Finding the share of In replaced by Al that gives In (I4/mmm) a desired volume per atom

At which share of In replaced by Al does the volume per atom of In (I4/mmm) come to 17.773 Å³, within a tolerance of 0.500 Å³? To answer this, a series of LDA calculations was run in SIESTA 5.4.2. Calculations are available only at 0, 25, 50, 75 and 100 %, so the answer can be given only in terms of these settings.

A first calculation at 25 % gives a value of 22.959 Å³. This value is above the target, and to find out which way to proceed a second run is made at 50 %, which gives 20.648 Å³. A straight line through the last two runs reaches the target at about 81 %. The nearest available setting is 75 %, which gives 18.013 Å³. Since this agrees with the target of 17.773 Å³ within the tolerance, no further runs are needed.